This section reports on a search for the biaxial strain in the (11-20) plane at which MgZn3O4 (P3m1) attains a strain normal to the plane of 0.7 %, with a tolerance of 0.1 %. All runs use rigid-ion Morse in LAMMPS. Calculations can be carried out only at the following settings: -1, -0.5, +0.5 and +1 %.

The initial run was made at +1 % and produced -1.2 %. It is established that a crystal that is stretched in a plane usually gets thinner across it. Given that the value so far is too low, the next setting to examine is +0.5 %, and its result is -0.6 %. On a straight-line estimate through the last two results, the target lies at about -0.58 %. The next run was therefore made at -0.5 %, the nearest possible setting, and gave 0.6 %. This lies within the tolerance of the target, and the search is concluded after three runs.